Among 9 films with (110) faces that contain chlorine, one with an ionisation energy of 6.833 eV within 0.070 eV is sought. Candidates are calculated one after another using PBEsol in VASP.

Earlier calculations give the mean nearest-neighbour distance of each candidate, as listed in the following table.

\begin{tabular}{lrrr}
\hline
candidate & crystal structure & film & mean nearest-neighbour distance (Å) \\
\hline
RbKCl2(110) & – & 9 Å, Rb at the surface & 3.092 \\
Cs2HfCl6(110) & Fm-3m & 10.9 Å & 2.680 \\
RbK2Cl3(110) & I4/mmm & 6.3 Å & 3.107 \\
CsKCl2(110) & – & 9 Å, Cs at the surface & 3.099 \\
CaBrCl(110) & P2/m & 10.6 Å & 2.724 \\
KNaCl2(110) & – & 9 Å, Na at the surface & 2.839 \\
AgCl(110) & rock salt & 21.2 Å & 2.681 \\
LiCl(110) & rock salt & 3.6 Å & 2.290 \\
ZnCl2(110) & I-42d & 5.8 Å & 2.241 \\
\hline
\end{tabular}

Among films with (110) faces that contain chlorine, a larger mean nearest-neighbour distance has in earlier results mostly gone together with a lower ionisation energy, and the selection follows this relation. Cs2HfCl6(110) is taken first and gives 7.127 eV. The value lies above the target. The search therefore moves to KNaCl2(110), with a larger mean nearest-neighbour distance of 2.839 Å, and obtains 6.315 eV. A linear estimate from the last two results puts the target near a mean nearest-neighbour distance of 2.738 Å. The nearest remaining candidate is CaBrCl(110), at 2.724 Å, which yields 6.871 eV. With its result inside the tolerance, this crystal is the one sought, and no further candidates are examined.